We search for the share of Ge replaced by Ti that brings the formation energy of Ge2As2O (Cmc2_1) to -0.707 eV/atom. The tolerance is 0.040 eV/atom. All runs use PBE in CP2K. Runs are possible only at 0, 25, 50, 75 and 100 %.

At 25 %, the first run yields -0.495 eV/atom. This lies above the target. A second run at 0 % should show which way to go. It yields -0.360 eV/atom. A straight line through the two latest points suggests 64 %. Running at 75 %, as close as the settings allow, gives -0.904 eV/atom. A straight line through the last two runs reaches the target at about 48 %. The nearest available setting is 50 %. It gives -0.693 eV/atom. The tolerance is met, so the search ends. It took four runs in total.